# Determination of the strain along [010] under uniaxial stress at which Cu2BiSbS4 (P2_1/m) attains a specified density

The density of Cu2BiSbS4 (P2_1/m) is to be brought to 5.549 g/cm³, within 0.005 g/cm³, by adjusting the strain along [010] under uniaxial stress. Each run is a PBE calculation in VASP 6.6.1. Only the settings -2.4, -1.2, 0, +1.2 and +2.4 % may be used for the runs.

A first run at +2.4 % gives 5.504 g/cm³.

The last value was too low, and stretching a crystal usually lowers its density. Accordingly, +1.2 % is tried next and yields 5.529 g/cm³.

Drawing a straight line through the two latest results gives roughly +0.2 %. The run is made at 0 %, the nearest available, and returns 5.552 g/cm³.

The result meets the target within the tolerance, and the search stops here, after three runs.